Target: a maximum zone-centre phonon frequency without LO shift of 221.19 cm⁻¹, within 8.00 cm⁻¹, for one of 14 crystals of two elements. Calculations are done one at a time with MACE-MPA-0 in MACE. Listed below is the mean atomic mass of every candidate, known in advance.

```
candidate    structure  mean atomic mass (u)
CoPt         CsCl type                   127
NiRu2         fluorite                    87
Co2Rh        CdI2 type                    74
Ni5Pt             C2/m                    81
Ge3Sb4            P31c                   101
LaGa2           P6/mmm                    93
RuW            WC type                   142
VAl3            I4/mmm                    33
Ge11Sn            P3m1                    76
Al4Cu             R-3m                    34
AgW4            I4/mmm                   169
NaPb3       Cu3Au type                   161
Mg2Hf      cubic Laves                    76
Cu7Mo6            R-3m                    79
```

Guide for the choice: in earlier results for crystals of two elements, a higher mean atomic mass mostly comes with a lower maximum zone-centre phonon frequency without LO shift.

1. For Ni5Pt, taken first, the maximum zone-centre phonon frequency without LO shift is 261.07 cm⁻¹.
2. Since the value is too high, a crystal with a higher mean atomic mass is chosen next. This is Ge3Sb4, with 101 u, and it gives 195.96 cm⁻¹.
3. Drawing a straight line through the two latest points gives a mean atomic mass of roughly 93 u. LaGa2, with 93 u, is nearest and yields 222.99 cm⁻¹.

That matches. Search done after three runs.